## How the number of layers sets the mean nearest-neighbour distance of SnTeS (P3m1)

We want to find the number of layers at which the mean nearest-neighbour distance of SnTeS (P3m1) reaches 2.767 Å, within 0.001 Å. To answer this, we run vdW-DF-cx calculations in SIESTA. Calculations can be run only at the settings 1, 2, 3 and 4 layers.

At 3 layers, the first calculation yields 2.770 Å. Since the result is too high and one run does not show which way to move, a second run follows at 1 layer. It yields 2.758 Å. Since the target falls between the values at 1 layer and 3 layers, the next run is at 2 layers, between these two settings. We obtain 2.767 Å. This is within the tolerance, so the search ends here.